Finding a suitable Young's modulus among crystals of space group Pmn2_1 that contain boron

Among 12 crystals of space group Pmn2_1 that contain boron, we search for one whose Young's modulus equals 380 GPa to within 10 GPa. Each candidate is calculated in turn with PET-OMat-S in UPET.

The formation energy of every candidate is already known from earlier calculations and is collected below.

| candidate | formation energy (eV/atom) |
|---|---|
| GaBPN | -0.425 |
| HfTiB2 | -0.757 |
| FeCoB2 | -0.359 |
| CoPdB2 | -0.153 |
| CdGeB2C | 0.526 |
| CaMgB8 | -0.181 |
| MnFeB2 | -0.447 |
| NdCoB2 | -0.219 |
| ZnGeB2C | 0.431 |
| HgGeB2C | 0.521 |
| InBAsP | 0.007 |
| ScTaB2 | -0.647 |

Among crystals of space group Pmn2_1 that contain boron, a higher formation energy has mostly gone together with a lower Young's modulus in earlier results, and the search makes use of this. We begin with ZnGeB2C, for which the calculation gives 133 GPa. As the value is too low, the next candidate should have a lower formation energy. For MnFeB2, with -0.447 eV/atom, the calculation gives 382 GPa. Since this result falls within the tolerance, this is the crystal that was sought, found after two runs.